## Minimum optical phonon frequency among crystals of space group P1

We looked for a crystal among 9 crystals of space group P1 whose minimum optical phonon frequency is 158.73 cm⁻¹, with a tolerance of 4.00 cm⁻¹. Each candidate was calculated in turn with SevenNet-l3i5+D3(BJ) in SevenNet.

For each candidate, the volume per atom is known from previous calculations:

```
candidate	volume per atom (Å³)
ZrHf2Si3O12	16.65
ZrHfSi2N4O2	14.12
HfSi2PbN4O2	14.23
ZrNb2Si3O12	16.19
Mg3ZnSi2Sn2O12	11.29
ZrHf3O8	11.61
ZrSi3Sn2O12	14.72
Si11GeN16	10.62
HfTiSi2N4O2	13.42
```

Our choice was guided by earlier results for crystals of space group P1, where those with a larger volume per atom mostly have a lower minimum optical phonon frequency. For ZrHf3O8, our first candidate, we get a minimum optical phonon frequency of 117.49 cm⁻¹. The result is too low. Si11GeN16, with a volume per atom of 10.62 Å³, is a candidate with a smaller volume per atom, and it gives 157.04 cm⁻¹. Since this is within the tolerance of the target, we can stop here.